**Biaxial strain in the (001) plane required for a given density of Rb2Se (antifluorite)**

Target: density of Rb2Se (antifluorite) equal to 3.26 g/cm³ ± 0.01 g/cm³, varying the biaxial strain in the (001) plane. Method: r2SCAN, run in GPAW 26.7.0. Calculations are available only at the following settings: -2.25, -1.5, -0.75 and 0 %.

The search begins at 0 %, where the value obtained is 3.20 g/cm³. The setting −1.5 % is chosen next, since the value so far is too low and stretching a crystal usually lowers its density. The calculation at −1.5 % gives 3.26 g/cm³. The tolerance is met, and no further runs are needed. The search took two runs.